We have 14 crystals of space group P-4m2 and want one with an effective hole mass of 1.43 mₑ, within 0.05 mₑ. The effective hole mass is calculated for one candidate at a time, with PBE using VASP. Earlier calculations already give the minimum direct gap of each candidate, as listed in the table below.

```
candidate    minimum direct gap (eV)
CdZnS2                         1.364
NbBiO4                         0.994
Al2AsP                         1.490
Rb2Cd2I3Cl3                    0.884
HfSnO4                         1.886
Al4Sb3As                       0.872
Ga4P3N                         0.507
Al2GaInN4                      1.622
SiPbC2                         0.954
Zn5CdO6                        0.339
ZrHfS4                         0.912
Si3Ge                          0.679
ZrHf2SiO8                      1.713
Si7Ge                          0.689
```

For crystals of space group P-4m2, a larger minimum direct gap has mostly gone together with a larger effective hole mass in earlier results. We use this to decide which candidate to try.

We begin with CdZnS2. Its effective hole mass comes out as 0.33 mₑ.

As the value falls short of the target, a crystal with a larger minimum direct gap is chosen next. This is HfSnO4, at 1.886 eV, and the result is 1.86 mₑ.

Joining the last two results with a straight line points to a minimum direct gap near 1.739 eV. The closest remaining candidate is ZrHf2SiO8, at 1.713 eV, which yields 1.44 mₑ.

Since the result lies within the tolerance of the target, this is the crystal we were searching for.